Which of 10 crystals that contain magnesium has a band gap of 3.437 eV, within 0.100 eV? The band gap is calculated with HSE06@PBE in GPAW, one candidate at a time. The crystal structures were relaxed beforehand with r2SCAN.

Each candidate comes with a known mean atomic mass:

| candidate | mean atomic mass (u) |
|---|---|
| Mg5ZnTe6 (P31m) | 79.38 |
| La2MgGeO6 (P4/mmm) | 47.07 |
| MgCd3O4 (Amm2) | 53.19 |
| Mg3HgSe2S2 (Cm) | 61.95 |
| MgCdHg2S4 (Pmm2) | 83.27 |
| CaMg3F8 (Pm-3m) | 22.08 |
| MgZn2Te2Se (Cm) | 81.54 |
| SrMgSe2 (P4/mmm) | 67.47 |
| Mg2TaSb3O12 (Cmm2) | 43.71 |
| Mg3Zn5O8 (Pm) | 32.99 |

Earlier results for crystals that contain magnesium show a pattern. Those with a higher mean atomic mass mostly have a smaller band gap. That helps steer the search. First up is MgCdHg2S4, with a result of 1.610 eV. The result falls short. We turn to a crystal with a lower mean atomic mass: SrMgSe2, at 67.47 u. Its result is 1.760 eV. That is too low, so the next candidate should have a lower mean atomic mass. The choice is MgCd3O4, whose mean atomic mass is 53.19 u. It gives 1.627 eV. Against expectation, the result for MgCd3O4 drifts away from the target. So the mean atomic mass is only part of the picture. The search carries on. Since the value was below the target, the search moved to a lower mean atomic mass with Mg3Zn5O8, at 32.99 u, which gave 3.403 eV. This crystal matches 3.437 eV closely enough. The search is over.